The question here is at which shear strain between [1-100] and [11-20] the band gap of ZnS (P6_3mc) reaches 1.859 eV, to within 0.009 eV. We answer it with PBEsol calculations in GPAW. Keep in mind that a different method, r2SCAN, was used to relax the crystal structures before these calculations were done. Keep in mind that the search is limited to the settings 0, +2.25, +4.5 and +6.75 %, because runs can only be carried out at these.

Our first calculation is at 0 %. The result is 2.040 eV. With the starting setting at one extreme and its result too high, the remaining options all lay in one direction. Following that direction, +4.5 % was run next and gave 1.928 eV. From a linear estimate based on the last two runs, about +7.3 % should reach the target. The closest setting available is +6.75 %, giving 1.862 eV. This meets the target within the tolerance, and the search stops here. All together, three runs were made.